Screening crystals that contain silicon for a chosen mean nearest-neighbour distance

The search covers 15 crystals that contain silicon, looking for a mean nearest-neighbour distance of 2.499 Å within 0.040 Å. I calculated the mean nearest-neighbour distance for one candidate at a time, with RPBE in SIESTA 5.4.2.

The table below gives the mean atomic mass of each candidate, which was known in advance.

```json
[
  {"candidate": "Ta3NiSi4 (Pm)", "mean atomic mass (u)": 89},
  {"candidate": "SiO2 (C222_1)", "mean atomic mass (u)": 20},
  {"candidate": "SiSnPbC (P3m1)", "mean atomic mass (u)": 92},
  {"candidate": "Ca2Si (antifluorite)", "mean atomic mass (u)": 36},
  {"candidate": "Zn2SiO4 (spinel)", "mean atomic mass (u)": 32},
  {"candidate": "Si5Ge6Pb (P3m1)", "mean atomic mass (u)": 65},
  {"candidate": "Si2C (P3m1)", "mean atomic mass (u)": 23},
  {"candidate": "HfSi3C4 (R3m)", "mean atomic mass (u)": 39},
  {"candidate": "PtSi (Pnma)", "mean atomic mass (u)": 112},
  {"candidate": "CoNiSiGe (Pm)", "mean atomic mass (u)": 55},
  {"candidate": "Ta2SiGe3 (Amm2)", "mean atomic mass (u)": 101},
  {"candidate": "Pt2Si (I4/mmm)", "mean atomic mass (u)": 139},
  {"candidate": "ZrHfSiGe (Pm)", "mean atomic mass (u)": 93},
  {"candidate": "Si2GeO6 (C2)", "mean atomic mass (u)": 25},
  {"candidate": "Ni2SiGe (Pmc2_1)", "mean atomic mass (u)": 55}
]
```

Earlier results for crystals that contain silicon show that those with a higher mean atomic mass mostly have a larger mean nearest-neighbour distance. That gives a sensible way to choose which candidate to try.

1. For the first run I took Si2C, and the result is 1.984 Å.
2. The value is too low. Going to a higher mean atomic mass leads to CoNiSiGe at 55 u, which gives 2.332 Å.
3. The last two results, joined by a straight line, reach the target at a mean atomic mass near 70 u. Si5Ge6Pb is the nearest remaining candidate, at 65 u, and comes out at 2.485 Å.

This crystal is the answer, since its result is within the tolerance of the target.